**Selecting among crystals that contain caesium by their band gap**

The question addressed here is which of 13 crystals that contain caesium reaches a band gap of 0.64 eV, allowing a deviation of 0.10 eV. Candidates were calculated singly with PBEsol+D3 in PySCF. All calculations start from structures relaxed with PBEsol.

Each candidate is listed below together with its known mean atomic mass.

```
candidate   structure  mean atomic mass (u)
Cs3KI4          Pm-3m                118.18
CsRbCl2        P4/mmm                 72.32
CsRb3Cl4        Pm-3m                 66.39
CsHgBr3      P6_3/mmc                114.64
CsK3I4          Pm-3m                 94.73
CsKI2          P4/mmm                106.45
CsAu        CsCl type                164.94
Cs3RbCl4        Pm-3m                 78.25
CsBr        CsCl type                106.41
CsI         rock salt                129.91
CsCl        rock salt                 84.18
CsCdBr3      P6_3/mmc                 97.01
Cs2CdHgBr6      P-3m1                105.82
```

The selection is guided by earlier results for crystals that contain caesium: in these, a higher mean atomic mass mostly goes with a smaller band gap.

For CsKI2, the first candidate, the calculated band gap is 3.60 eV. To lower the result, a candidate with a higher mean atomic mass is needed. CsAu, at 164.94 u, gives 0.64 eV. This crystal meets the target within the tolerance and is the one sought.